We searched for the thickness of a film with (010) faces at which the ionisation energy of Al2GaAs2P (Cm) equals 5.740 eV to within 0.020 eV. All runs used HSE06@PBE as implemented in GPAW. The calculations used structures that had previously been relaxed with PBE. The calculations are limited to 4, 6, 8 and 10 Å.

A first calculation at 4 Å yielded 6.078 eV. The search began at an extreme setting. That run gave a value above the target. All remaining candidates therefore lie on one side. The next run, at 6 Å, gives 5.791 eV.

The last run approached the target but did not reach it. The next run, further along at 10 Å, yielded 5.738 eV. This lies within the tolerance of the target value. No further runs are needed.